This page records a search for the pressure that brings the density of H2SeO3 (P1) to 3.942 g/cm³ (tolerance 0.040 g/cm³), using rev-vdW-DF2 as implemented in VASP. Calculations are available only at 0, 2, 4 and 6 GPa.

Starting at 0 GPa, the calculation returns 3.263 g/cm³.

The result up to this point is too low. Given that pressure raises the density, the setting 2 GPa is taken next, and it gives 3.574 g/cm³.

According to a straight line through the last two values, the target should be met at roughly 4.4 GPa. The run at 4 GPa, the nearest setting available, gives 3.792 g/cm³.

From a linear estimate based on the last two runs, about 5.4 GPa is expected to give the target. The calculation is therefore run at 6 GPa and returns 3.964 g/cm³.

The result is within the tolerance, so no further runs are needed. The search required four runs in total.

The runs described above are listed below in the order in which they were carried out.

<table>
<tr><th>pressure (GPa)</th><th>density (g/cm³)</th></tr>
<tr><td>0</td><td>3.263</td></tr>
<tr><td>2</td><td>3.574</td></tr>
<tr><td>4</td><td>3.792</td></tr>
<tr><td>6</td><td>3.964</td></tr>
</table>